## LiMgAs (half-Heusler): setting the volume per atom by means of the share of As replaced by Bi

A search was made for the share of As replaced by Bi at which the volume per atom of LiMgAs (half-Heusler) equals 22.941 Å³ to within 0.300 Å³, using PBEsol as implemented in SIESTA. Calculations are available only at 0, 25, 50, 75 and 100 %, so the search is confined to these settings.

The search begins at 0 %, where the value is 19.758 Å³. With the first run placed at one end of the range of settings and its result too low, the remaining candidates all lay on one side, and the following run, at 25 %, gave 21.226 Å³. A straight line through the last two results reaches the target at about 54 %. The nearest available setting is 50 %, which gives 22.790 Å³. That result falls within the tolerance, which brought the search to an end.